### Biaxial strain in the (0001) plane required for a target volume per atom in Si (P6_3/mmc)

The biaxial strain in the (0001) plane at which the volume per atom of Si (P6_3/mmc) reaches 20.06 Å³, within 0.05 Å³, is sought by calculations with PET-OMAD-S in UPET. Only the settings 0, +1, +2 and +3 % are available for runs.

A value of 20.67 Å³ results from the initial run at +2 %. Because stretching a crystal usually gives it more volume, and the value so far is too high, the search was moved to 0 %. A value of 20.03 Å³ was found. This is within the tolerance, and the search ends after two runs.